The question addressed here is what pressure gives GeBi2Te2S2 (I-4m2) a density of 7.27 g/cm³, to within 0.04 g/cm³. Each step is a calculation with r2SCAN, carried out in GPAW 26.7.0. The available settings are limited to 0, 2, 4, 6 and 8 GPa.

Run 1 is at 0 GPa and gives 6.46 g/cm³. The value so far is too low. Since pressure raises the density, the next run used 2 GPa, which gave 6.70 g/cm³. Drawing a straight line through the last two results puts the target near 6.7 GPa. At 6 GPa, the nearest setting available, the value is 7.11 g/cm³. On a straight-line estimate the target falls at about 7.6 GPa, so the next run is at the nearest setting, 8 GPa. It gives 7.29 g/cm³. The value is accepted, being within the tolerance, and the search ends.